The biaxial strain in the (001) plane at which the volume per atom of In3Sb3Te8Se (Cm) reaches 30.46 Å³, within 0.03 Å³, was sought by calculations at the PBE+D3(BJ) level with VASP. For this search, computations are limited to the settings -1.6, -0.8, 0, +0.8 and +1.6 %.

At 0 %, a value of 30.30 Å³ was obtained in the first run.

A value that is too low has been obtained up to this point. Since stretching a crystal usually gives it more volume, the setting +1.6 % is selected next, and the result is 30.60 Å³.

Drawing a straight line through the last two points yields about +0.85 % for the target. The next run was therefore performed at +0.8 %, giving 30.46 Å³.

This lies within the tolerance, and the search is ended.